**Searching crystals of space group I-4m2 for a wanted effective electron mass**

We search 10 crystals of space group I-4m2 for an effective electron mass of 0.094 mₑ, within 0.020 mₑ, and calculate the effective electron mass for one candidate at a time with PBEsol in the unnamed code.

The table below lists the band gap for each candidate, taken from earlier calculations.

| candidate | band gap (eV) |
|---|---|
| ZrHfSi2S8 | 1.53 |
| AlGaSbP | 0.31 |
| Al2CuAsS2 | 0.87 |
| Ga2InN3 | 0.65 |
| Al2CuAsTe2 | 0.83 |
| Al2CuAsSe2 | 0.68 |
| Y2AlGa2N5 | 0.89 |
| YSc2InN4 | 0.68 |
| La3Si2N3O4 | 1.11 |
| LuScTa2O8 | 3.99 |

Earlier results for crystals of space group I-4m2 show that those with a larger band gap mostly have a larger effective electron mass. I use this to guide the choice. The search opens with Al2CuAsTe2, which gives 0.149 mₑ. With the result above the target, we turn to a smaller band gap. The candidate Ga2InN3 has a band gap of 0.65 eV and gives 0.084 mₑ. This matches 0.094 mₑ within the tolerance, so the search ends here after two runs.